## Finding the pressure that gives ZnF2 (rutile) the wanted change in volume per atom

At which pressure does the change in volume per atom of ZnF2 (rutile) come to -7.0 %, within 0.4 %? Calculations with MS2 in VASP 6.6.1 answer this. Only the settings 3, 6, 9 and 12 GPa can be used for the calculations.

The first run, at 3 GPa, gives -2.2 %.
The starting setting sat at the edge of what is available, and the value it produced is too high. That leaves only settings on one side. Running 6 GPa next gives -4.4 %.
From the last two runs, a linear estimate places the target near 9.5 GPa. The run at 9 GPa, the nearest available setting, gives -6.3 %.
The last step went the right way but not far enough, so the next run is at 12 GPa, further on. It gives -8.1 %.
The search ends without a setting inside the tolerance. Settings 9 GPa and 12 GPa are neighbours, and their results bracket -7.0 % without either falling within range. Of the two, 9 GPa comes closest with -6.3 %. Interpolating linearly between them puts the target at about 10.2 GPa.